# The maximum zone-centre phonon frequency without LO shift of crystals that contain selenium: a search for a given value

Of 16 crystals that contain selenium, the aim was to identify one with a maximum zone-centre phonon frequency without LO shift of 123.5 cm⁻¹, to within 10.0 cm⁻¹. The maximum zone-centre phonon frequency without LO shift was obtained with r2SCAN in the unnamed plane-wave code, candidate by candidate. Earlier calculations had provided the volume per atom for every candidate. These values are given in the following table.

```
candidate           volume per atom (Å³)
Ca2CdSe2F2 (P-4m2)                  20.0
Na3TaSe4 (I-43m)                    26.0
ZnCd2Se3 (P3m1)                     26.7
Hg3TeSeS (Imm2)                     30.2
CdPb3Te2Se2 (R3m)                   30.3
MgZn3Te2Se2 (P3m1)                  26.7
K2Ag2GeSe4 (Fddd)                   28.1
Mg2SeS (P3m1)                       24.4
SnPb2Se3 (Immm)                     28.8
Cu2ZnSnSe4 (I-42m)                  23.1
Al2TeSe4 (I4/m)                     26.9
ZnAl2Se4 (I-42m)                    24.0
ZnCd5Te4Se2 (P3m1)                  31.9
Na2H6SeSO10 (P1)                    11.1
Hg3Se2S (P3m1)                      28.4
Zn2CdSe3 (Imm2)                     24.6
```

For crystals that contain selenium, a larger volume per atom had mostly coincided with a lower maximum zone-centre phonon frequency without LO shift in earlier results, so candidates were selected with this in mind.

The first candidate was Zn2CdSe3, whose maximum zone-centre phonon frequency without LO shift came out as 216.3 cm⁻¹.

As the result lay above the target, Na3TaSe4 was taken next for its larger volume per atom of 26.0 Å³, and it gave 267.9 cm⁻¹.

The result for Na3TaSe4 moved away from the target, against the rule of thumb, which showed that the volume per atom was not all that mattered. The search was continued. Since the result was too high, the next candidate was chosen with a larger volume per atom. This was Al2TeSe4 (26.9 Å³), which gave 417.5 cm⁻¹.

Contrary to the rule of thumb, Al2TeSe4 moved the result away from the target. The volume per atom evidently did not decide the outcome on its own, and the search went on. As the result lay above the target, SnPb2Se3 was taken next for its larger volume per atom of 28.8 Å³, and it gave 130.3 cm⁻¹.

This crystal therefore matched the target of 123.5 cm⁻¹, and the search was complete after four runs.